Biaxial strain in the (001) plane required for a target band gap in Na2S (antifluorite)

The aim was a band gap of 2.479 eV for Na2S (antifluorite), with a tolerance of 0.010 eV, reached by varying the biaxial strain in the (001) plane. All runs were done in Elk at the PBE level. Structural relaxation had been done beforehand with PBEsol. Runs were available for -2, -1, 0, +1 and +2 %, and only for these.

Starting at 0 %, the calculation returned 2.548 eV. The first value exceeded the target, and a second run at -2 % was needed to find the direction. It gave 2.617 eV. A straight line through the last two runs reached the target at about +2.0 %. The nearest available setting was +2 %, which gave 2.417 eV. The straight line through the last two points crossed the target at about +0.8 %. At +1 %, the nearest setting, the result was 2.482 eV. This lay close enough to 2.479 eV, and the search was ended after four runs.

All runs are collected in the table below, in the sequence in which they were performed.

```
strain (%)  band gap (eV)
0                   2.548
-2                  2.617
2                   2.417
1                   2.482
```